The question was which of 13 crystals of space group I4/mmm that contain silicon has a density of 6.49 g/cm³, within 0.20 g/cm³. I calculated the density one candidate at a time with r2SCAN in VASP 6.6.1.

The mean atomic mass was already known for every candidate, as listed below.

| candidate | mean atomic mass (u) |
|---|---|
| Ni2PdSi6 | 43.6 |
| SrLi2Si2 | 31.5 |
| Sr2SiO4 | 38.2 |
| Hf4Co4Si7 | 76.4 |
| SiGe2SnPb8 | 162.5 |
| Co3Ru2Si10 | 44.0 |
| LaNi2Si2 | 62.5 |
| LaRu2Si2 | 79.4 |
| SrHg2Si2 | 109.0 |
| LuPd2Si2 | 88.8 |
| LuMn2Si2 | 68.2 |
| Co2Ni3Si10 | 38.3 |
| NiSi2 | 38.3 |

Earlier results for crystals of space group I4/mmm that contain silicon show that those with a higher mean atomic mass mostly have a higher density as well, so I used that to guide the choice.

The first candidate was LuMn2Si2, and its density came out as 7.43 g/cm³.

With the result too high, Co3Ru2Si10 came next because of its lower mean atomic mass (44.0 u). It gave 5.45 g/cm³.

A linear estimate from the last two results gives a mean atomic mass of about 56.7 u. The nearest candidate still left was LaNi2Si2 (62.5 u), which gave 6.39 g/cm³.

This one fits, and the search ended after three runs.